**Reaching a target entropy at 298 K in Rh (fcc) by adjusting the pressure**

At what pressure does the entropy at 298 K of Rh (fcc) come to 27.90 J/(K·mol of atoms), within 0.20 J/(K·mol of atoms)? Calculations with PET-OMAD-S in UPET answer this. The available settings are limited to 0, 5, 10, 15 and 20 GPa.

The first calculation is done at 0 GPa. It comes out at 29.80 J/(K·mol of atoms). The value from the first run, made at one end of the range of settings, is too high. The remaining candidates all lie on one side of it. Taking 10 GPa next, we get 28.04 J/(K·mol of atoms). This is close enough to the target, and no further runs are needed.